This part of the data set asks at which biaxial strain in the (110) plane the volume per atom of FeSi (P2_13) reaches 9.853 Å³, within 0.030 Å³. The answer comes from calculations with HSE06 in VASP. Within this data set, results can only be looked up at -4.5, -3, -1.5 and 0 %.

A first run is made at 0 %. It gives 10.525 Å³.

We know that stretching a crystal usually gives it more volume. With the value so far too high, the next run is placed at -1.5 %. It gives 10.293 Å³.

From a straight line through the last two points, the target lies at about -4.3 %. The run at -4.5 %, which is closest to that, gives 9.853 Å³.

The result is within the tolerance, so the search stops here.

All runs from this section appear in the table that follows, listed in the order they were made.

| strain (%) | volume per atom (Å³) |
|---|---|
| 0 | 10.525 |
| -1.5 | 10.293 |
| -4.5 | 9.853 |